### TiC (rock salt): setting the volume per atom by changing the pressure

This search looks for the pressure at which the volume per atom of TiC (rock salt) comes to 9.758 Å³, within 0.020 Å³. Each run uses PBEsol in SIESTA. Only the values 0, 2.5, 5 and 10 GPa can be sampled in the calculations.

At 2.5 GPa, the first run gives 9.850 Å³. The value is too high at this point. We moved to 5 GPa, since pressure lowers the volume per atom. The new value is 9.761 Å³. This meets the target of 9.758 Å³ within the tolerance. The search ends.